## Search over biaxial strain in the (001) plane for a target volume per atom of Ge2SnPb (Pmn2_1)

It is to be determined at which biaxial strain in the (001) plane the volume per atom of Ge2SnPb (Pmn2_1) is 29.970 Å³, with a tolerance of 0.060 Å³. PBEsol calculations in Quantum ESPRESSO are used for this. Only the settings -3, -2, -1 and 0 % are available for the runs.

A first run was made at 0 %, giving 30.150 Å³. It is known that stretching a crystal usually gives it more volume. As the current value is too high, −1 % is chosen for the next run, and a value of 29.860 Å³ is obtained. Between the neighbouring settings −1 % and 0 %, the results pass the target of 29.970 Å³, yet neither is within the tolerance. It is estimated by linear interpolation that the target is reached at about −0.6 %. The closest value obtained is 29.860 Å³, with −1 %.